### Selection by ionisation energy within a set of sheets that contain aluminium

Which of the 12 sheets that contain aluminium has an ionisation energy of 6.91 eV, within 0.10 eV? To answer this, candidates were calculated one after another with PBE+D3(BJ) in Quantum ESPRESSO.

The table below gives the band gap of every candidate as known from previous calculations.

| candidate | form | band gap (eV) |
|---|---|---|
| MgAl2H8 | 2 layers | 4.5 |
| Al2PCl | 2 layers | 0.7 |
| AlBr3 | 3 layers | 3.7 |
| AlHO2 | 2 layers | 4.5 |
| AlAuSe2 | 2 layers | 0.5 |
| Al2SeS | single layer | 2.1 |
| AlClO | 2 layers | 5.8 |
| Al2Cu2Bi2S3Cl8 | 2 layers | 1.3 |
| AlCl3 | 2 layers | 5.3 |
| AlBN2 | single layer | 3.3 |
| AlB3P2N2 | single layer | 1.7 |
| AlAgCl4 | 4 layers | 2.9 |

Among sheets that contain aluminium, earlier results show that a larger band gap generally goes with a higher ionisation energy. This trend guided the choice of candidates. For the first candidate, Al2PCl, the calculation gave 6.07 eV. The result lies below the target. The next candidate, Al2SeS, has a larger band gap (2.1 eV) and gave 6.06 eV. The calculation for Al2SeS moved the result in the wrong direction, showing that other factors besides the band gap play a part. The search went on. Since the value was too low, AlBr3 was calculated next, its band gap of 3.7 eV being larger. The result was 6.90 eV. This crystal thus satisfies the target of 6.91 eV and concludes the search.